Dependence of the bulk modulus of MgTe (wurtzite) on the share of Te replaced by Se

For MgTe (wurtzite), the share of Te replaced by Se is varied until the calculated bulk modulus equals 38.9 GPa within 0.6 GPa. All runs use PET-OMAD-S in UPET. Calculations are available only at the settings 0, 25, 50, 75 and 100 %.

The search begins at 0 %, where the result is 36.4 GPa. The result of the first run, made at an end of the range, is too low. Only settings on one side are left, and 50 % comes next, giving 38.5 GPa. This meets the target of 38.9 GPa within the tolerance, and the search concludes after two runs.